The aim is to find the biaxial strain in its plane at which Re2WMo2S10 (single layer) has a mean nearest-neighbour distance of 2.4040 Å to within 0.0010 Å. Each run is a PET-OMat-S calculation in UPET. Calculations are available only at 0, +1.2, +2.4 and +3.6 %.

The first run, at +2.4 %, gives 2.4113 Å. The search moves to +1.2 %, because the value is too high and stretching a crystal usually moves its atoms apart. The result there is 2.4042 Å. With the result this close to 2.4040 Å, within the tolerance, no further runs are needed. The search took two runs.